At which pressure does the band gap of SiHCl2 (P2_1/c) come to 4.61 eV, to within 0.02 eV? This question is addressed through r2SCAN+rVV10 calculations carried out in the unnamed plane-wave code. Only the settings 0, 2, 4 and 6 GPa are open to calculation in the present work.

The initial run was made at 0 GPa and produced 4.96 eV.
The first run used the setting at one end of the range, and its value came out too high. That leaves only the settings on one side, so 2 GPa is tried next. It gives 4.77 eV.
A straight line through the last two runs reaches the target at about 3.7 GPa. The nearest available setting is 4 GPa, which gave 4.62 eV.
The result is within the tolerance, so no further runs are required.